Screening crystals that contain indium for a target formation energy

The aim of this numerical experiment is to find, among 10 crystals that contain indium, one whose formation energy is -0.122 eV/atom within 0.030 eV/atom. The formation energy is calculated with PBEsol in the unnamed plane-wave code, one candidate at a time. The following table lists the mean nearest-neighbour distance of each candidate, as known from earlier calculations.

```
candidate	structure	mean nearest-neighbour distance (Å)
GaInAs2	R-3m	2.7004
InAlN2	P4/mmm	2.2044
In5Sn	C2	3.2869
NaInO	P-42m	2.1825
InGe2Sb3Te4Se4	Cm	2.7351
Al3In3Sb2As3P	P31m	2.5097
Sc4InN5	R-3m	2.2412
Ga2InSb2P	P3m1	2.5789
In2Ag2TeSe3	Fmm2	2.6220
Al2In3SbN4	Cm	2.0730
```

For crystals that contain indium, earlier results indicate that a larger mean nearest-neighbour distance mostly comes with a higher formation energy, so the next candidate is picked accordingly.

1. We begin with Sc4InN5, and the calculation gives -1.601 eV/atom.
2. Because the last result is too low, we move to In5Sn, whose mean nearest-neighbour distance of 3.2869 Å is larger. The calculation yields 0.008 eV/atom.
3. This is too high, so the next candidate should have a smaller mean nearest-neighbour distance. We choose InGe2Sb3Te4Se4, whose mean nearest-neighbour distance is 2.7351 Å, and obtain -0.109 eV/atom.

That agrees with the target of -0.122 eV/atom closely enough, so this is the crystal in question, and the search stops.